Among 10 films with (11-20) faces, I looked for one with an electron affinity of 4.05 eV, give or take 0.08 eV. Each candidate was calculated separately with PBE in VASP 6.6.1. The crystal structures were relaxed beforehand with a different method, r2SCAN. Earlier calculations give the following band gap for the candidates:

<table>
<tr><th>candidate</th><th>crystal structure</th><th>film</th><th>band gap (eV)</th></tr>
<tr><td>CdZnS2(11-20)</td><td>R3m</td><td>9.9 Å</td><td>1.90</td></tr>
<tr><td>InP(11-20)</td><td>wurtzite</td><td>8.3 Å</td><td>1.50</td></tr>
<tr><td>MgCdSeS(11-20)</td><td>P3m1</td><td>4.2 Å</td><td>2.79</td></tr>
<tr><td>Al2PN(11-20)</td><td>P3m1</td><td>3.5 Å</td><td>2.72</td></tr>
<tr><td>BaNa2S2(11-20)</td><td>P-3m1</td><td>13.6 Å</td><td>2.48</td></tr>
<tr><td>MgZnO2(11-20)</td><td>R-3m</td><td>7.5 Å</td><td>0.75</td></tr>
<tr><td>AlGaIn3Sb5(11-20)</td><td>R3m</td><td>4.5 Å</td><td>1.15</td></tr>
<tr><td>Si3Ge2Sn(11-20)</td><td>P3m1</td><td>4.0 Å, H-capped</td><td>2.05</td></tr>
<tr><td>CaCd2P2(11-20)</td><td>P-3m1</td><td>6.4 Å</td><td>0.48</td></tr>
<tr><td>KClO3(11-20)</td><td>R3m</td><td>5.7 Å</td><td>5.50</td></tr>
</table>

For films with (11-20) faces, earlier results suggest that those with a larger band gap mostly have a smaller electron affinity. That helps narrow down which candidate to try.

The first calculation is for MgZnO2(11-20). It gives 3.96 eV. Too low. Moving to a smaller band gap, the next candidate is CaCd2P2(11-20) (0.48 eV), which gives 3.98 eV. It's within the tolerance, so this is the one. Total: two runs.